Selecting crystals of four elements by formation energy

Among 10 crystals of four elements, the target is a formation energy of -2.35 eV/atom to within 0.10 eV/atom. Calculations use r2SCAN in VASP 6.6.1 and treat one candidate at a time.

Earlier calculations already provide the mean nearest-neighbour distance for each candidate. These values are:

```
candidate             mean nearest-neighbour distance (Å)
Al2Ga2SbAs3 (Amm2)                                   2.48
LaYIn2O6 (P4/mmm)                                    2.22
KLaHfO4 (P4/nmm)                                     2.17
Zn4TeSeS2 (Cm)                                       2.39
HfNb7C2N6 (Pmm2)                                     2.21
ZrWSiGe (Pmm2)                                       2.56
NaLiTa2O6 (Amm2)                                     1.97
Sc2GaInO6 (R-3)                                      2.04
ScTaGa2Pt2 (Pmc2_1)                                  2.59
Cs2Sn2BrCl5 (I4/mmm)                                 3.02
```

Within crystals of four elements, earlier results link a larger mean nearest-neighbour distance to a higher formation energy in most cases. Candidates are chosen with this in mind. The first candidate is NaLiTa2O6, with a formation energy of -2.88 eV/atom. Below target, so the search moves to KLaHfO4, with a larger mean nearest-neighbour distance (2.17 Å), and obtains -3.43 eV/atom. Against expectation, KLaHfO4 moves the result away from the target. The mean nearest-neighbour distance is therefore not the only factor, and further candidates follow. Since the value is below the target, the next candidate has a larger mean nearest-neighbour distance: Al2Ga2SbAs3 at 2.48 Å, giving -0.43 eV/atom. Joining the last two results by a straight line gives a mean nearest-neighbour distance of roughly 2.28 Å. Among those left, LaYIn2O6 is nearest at 2.22 Å. It yields -2.39 eV/atom. The calculation for LaYIn2O6 gives -2.39 eV/atom, which meets the target. In total, four runs were needed.